### A search over the biaxial strain in the (0001) plane for a target volume per atom of AlCo (R-3m)

We seek the biaxial strain in the (0001) plane at which AlCo (R-3m) has a volume per atom of 13.050 Å³. A deviation of 0.020 Å³ is accepted. The volume per atom is calculated with PET-OMat-S, using UPET 0.3.1. Runs are possible at -1, -0.5, 0, +0.5 and +1 %, and at no other setting.

A first calculation at -0.5 % yields 12.745 Å³. The current value is too low. We recall that stretching a crystal usually gives it more volume. This points to 0 % as the next setting, and the calculation gives 12.849 Å³. The last two runs define a straight line. It meets the target at roughly +0.97 %. The closest setting available is +1 %, with a result of 13.052 Å³. This lies within the tolerance of the target, so the search ends.

All runs are collected in the following table. They appear in the order of calculation.

\begin{tabular}{lr}
\hline
strain (\%) & volume per atom (Å³) \\
\hline
-0.5 & 12.745 \\
0 & 12.849 \\
1 & 13.052 \\
\hline
\end{tabular}